This search looks among 13 crystals that contain gallium for one with a mean nearest-neighbour distance of 2.13 Å, within 0.03 Å. Candidates are calculated one by one with MACE-MPA-0 in MACE. The candidates and their known mean atomic masses are listed below.

```
candidate            mean atomic mass (u)
Al5Ga5P2C6 (P3m1)                      34
MnGaFeBi (Pmn2_1)                      97
Li3NbGa3O8 (R-3m)                      30
Al2GaSbAs2N2 (P3m1)                    53
GaBN2 (P3m1)                           27
Li2AlGaO4 (C222_1)                     22
GaCu4Ag2Sn (Amm2)                      82
GaInTe2 (P4/mmm)                      110
Al3GaCu4O8 (P-3m1)                     33
MnGa4FeO8 (F-43m)                      37
Al3Ga2AsN4 (Imm2)                      35
YAl2GaN4 (I4/mmm)                      34
Ga4AsP2N (Ima2)                        54
```

Among crystals that contain gallium, a higher mean atomic mass mostly goes with a larger mean nearest-neighbour distance. This follows from earlier results and guides the search.

For GaInTe2, the first candidate, the calculated mean nearest-neighbour distance is 3.05 Å. The result is above the target. The next choice is Al3Ga2AsN4, with a lower mean atomic mass of 35 u. It gives 1.99 Å. This is under the target. Next is Al2GaSbAs2N2, with a higher mean atomic mass of 53 u. The result is 2.12 Å. The value fits the target within the tolerance. The search ends after three runs.